We search 13 crystals of space group I4/mmm that contain selenium for one with a volume per atom of 27.7 Å³. A deviation of up to 0.7 Å³ is accepted. Each candidate is calculated in turn with PBE in VASP.

The following table gives one known value per candidate, the mean atomic mass.

| candidate | mean atomic mass (u) |
|---|---|
| Y2SeO2 | 57.8 |
| ZnCd2Se3 | 87.9 |
| Ge4SnSe5 | 80.4 |
| Sn4PbSe5 | 107.7 |
| RbAgSe | 90.8 |
| AlNi2Se2 | 60.5 |
| Ge3SeS2 | 60.2 |
| SnPb4Se5 | 134.2 |
| SrLi2Ta2Se7 | 84.7 |
| Rb2SeBr6 | 81.0 |
| Eu2ZnSe3 | 101.0 |
| NaAgSe | 69.9 |
| Pb3SeS2 | 127.4 |

We use a rule from earlier results for crystals of space group I4/mmm that contain selenium. In these crystals, the volume per atom mostly rises with the mean atomic mass. So a higher mean atomic mass points to a larger volume per atom. First, Ge3SeS2 is calculated. Its volume per atom is 21.0 Å³. The result is too low. The search moves to a higher mean atomic mass. The next candidate is SrLi2Ta2Se7, at 84.7 u. It yields 23.8 Å³. By a straight line through the last two results, the target lies near a mean atomic mass of 118.8 u. We take Pb3SeS2, whose mean atomic mass of 127.4 u is closest among those left. It gives 28.1 Å³. This value is close enough to 27.7 Å³. The search is complete after three runs.